For Y2Br3N (Ibam), the question is what pressure gives a band gap of 3.412 eV, within 0.009 eV. Runs at different settings were calculated in VASP 6.6.1 with r2SCAN. It should be kept in mind that runs are possible only at 0, 1.5, 3 and 4.5 GPa.

Starting at 0 GPa, the calculated value is 3.385 eV.

Since the first result was too low and it came from the setting at the very end of the range, the search had to move in the only direction left. This led to 1.5 GPa, which gave 3.428 eV. Between 0 GPa and 1.5 GPa there are no further settings to try, and the target of 3.412 eV lies between their results without either being within the tolerance. The closest result is 3.428 eV, obtained with 1.5 GPa. A straight line between the two points crosses the target at about 0.9 GPa.